The task is to find which of 11 crystals that contain lead has a band gap of 1.5 eV, within 0.1 eV. The band gap is calculated for one candidate at a time with r2SCAN in VASP.

Values of volume per atom for each candidate, from earlier calculations, are listed below.

```
candidate            volume per atom (Å³)
Hf3SnPb2O9 (P-3m1)                   13.9
YNbPb2O6 (P4/mmm)                    14.7
GePb3Te4 (R3m)                       34.2
SrPbPBr (Pmm2)                       41.9
CaZrHfPbO6 (R3m)                     14.2
ZnHgPbS3 (C2)                        23.3
Sr2ZrPbO6 (Fm-3m)                    14.7
TaAlPb2O6 (Fm-3m)                    12.1
GePbCO (P3m1)                        16.5
Sn8Pb2Te8SeS (Cmmm)                  31.6
ZrSnPb2O6 (R3m)                      14.3
```

For crystals that contain lead, earlier results indicate that a larger volume per atom mostly goes with a smaller band gap. The next candidate is chosen on this basis.

First run: Hf3SnPb2O9, with a band gap of 2.6 eV.

The result exceeds the target. The next candidate has a larger volume per atom: ZnHgPbS3 (23.3 Å³), which gives 0.8 eV.

The linear estimate is a volume per atom of about 19.6 Å³. Among the candidates not yet calculated, GePbCO is closest with 16.5 Å³. It gives 0.0 eV.

Contrary to expectation, GePbCO lies further from the target. Factors other than the volume per atom evidently matter, and the search goes on. Since the value is below the target, CaZrHfPbO6 is chosen next for its smaller volume per atom of 14.2 Å³. It yields 4.2 eV.

Too high. Moving to a larger volume per atom, the next run is YNbPb2O6 (volume per atom 14.7 Å³), with a result of 1.5 eV.

The crystal therefore matches the target, and no further candidates are needed.